Which of 13 crystals that contain nitrogen has a shear modulus of 79 GPa, to within 5 GPa? The shear modulus is obtained candidate by candidate from PBEsol calculations in the unnamed plane-wave code.

Earlier calculations give the volume per atom of each candidate, as listed in the following table.

```
candidate	volume per atom (Å³)
AlGa5N6 (P3m1)	11.22
WPN (P3m1)	12.14
TaWCN (P3m1)	10.51
Ti2NbMoN4 (Cmmm)	9.76
InAlN2 (Cm)	12.83
ScCu2N2Cl (P-6m2)	12.56
HfNbV2N4 (P3m1)	9.65
ZnGa2SnN4 (I-42m)	12.34
YAlN2 (P-6m2)	13.82
Si2Ge3SnN8 (C2)	11.28
ZrHf2TiN4 (I4/mmm)	11.05
ScGa2N3 (Imm2)	12.29
AlGa2N3 (P6_3mc)	11.07
```

In earlier work on crystals that contain nitrogen, crystals with a larger volume per atom were mostly found to have a lower shear modulus. The search uses this tendency to select candidates.

The initial calculation, for ScCu2N2Cl, yields 48 GPa.

A result below the target calls for a crystal with a smaller volume per atom. The next candidate, WPN (12.14 Å³), gives 151 GPa.

A linear estimate from the last two results puts the target near a volume per atom of 12.43 Å³. The nearest remaining candidate is ZnGa2SnN4, at 12.34 Å³, which yields 83 GPa.

This crystal is therefore the one sought, and the search ends.